We want to find the pressure at which the lattice parameter a of TaNbW2 (F-43m) comes to 6.457 Å, to within 0.005 Å, and use PW91 calculations in GPAW for this purpose. We cannot choose the setting freely, because runs are possible only at 0, 3, 6 and 12 GPa.

The search begins at 3 GPa, where the value is 6.446 Å. As pressure usually shortens the lattice parameters, and the present value is too low, the search moves towards 0 GPa. With this setting we obtain 6.472 Å. Since 0 GPa and 3 GPa are adjacent settings and the target of 6.457 Å lies between their results, the search cannot be refined any further. Neither result is within the tolerance. We report 3 GPa as the closer one, with 6.446 Å. Drawing a straight line between the two results, the target would be reached at about 1.7 GPa.